**Search among crystals that contain scandium for a crystal with a set band gap**

It is to be found which of 10 crystals that contain scandium reaches a band gap of 4.2 eV to within 0.1 eV. For this, PBE calculations in FLEUR are run on one candidate at a time. The crystal structures had been relaxed with PBEsol before these calculations were made. The mean atomic mass of each candidate is already known and is listed below.

| candidate | structure | mean atomic mass (u) |
|---|---|---|
| Sc3Al3In2N8 | Cm | 35 |
| ScGe | Cmcm | 59 |
| ScGaO3 | P6_3/mmc | 33 |
| Y2Sc3N5 | Immm | 38 |
| ScAlAs2 | P4/mmm | 55 |
| Sc2AlGa3 | R-3m | 54 |
| ScInN2 | P-6m2 | 47 |
| Y2ScGaN4 | R-3m | 44 |
| ScAl3O6 | P-3m1 | 22 |
| YSc2InAs4 | I4/mmm | 74 |

For crystals that contain scandium, it is known from earlier results that a higher mean atomic mass mostly goes with a smaller band gap. Candidates are chosen with this in mind.

A first calculation was made for Sc3Al3In2N8, giving 1.7 eV.

The value is too low. The search moves to a lower mean atomic mass. For ScAl3O6, with 22 u, the result is 4.2 eV.

With this result, the crystal sought is identified, and the search is stopped.